The task is to find which of 13 crystals of space group Fm-3m that contain chlorine has a density of 5.023 g/cm³, within 0.070 g/cm³. We shall calculate the density with PET-MAD-S 1.6 in UPET, taking one candidate after another. Before we start, here is the mean atomic mass of each candidate, which is known in advance.

```
candidate	mean atomic mass (u)
LuYCl6	60
K2GaAuCl6	56
K2WCl6	53
Na6CdCl8	36
Cs2GaAuCl6	75
Na2PbClF6	40
Cs2AgBiCl6	80
Cs2YCuCl6	63
Cs2LiYCl6	57
Rb2GaAuCl6	65
Cs2PbCl6	76
YTl2AuCl6	91
Rb2CuSbCl6	57
```

Among crystals of space group Fm-3m that contain chlorine, a higher mean atomic mass has mostly gone with a higher density in earlier results, and this helps us decide what to try next. The first candidate is K2GaAuCl6. Its density comes out as 3.587 g/cm³. We are below the target, so we go to YTl2AuCl6, whose mean atomic mass is higher at 91 u. This gives 5.036 g/cm³. This is within the tolerance, so this crystal is the one we were looking for.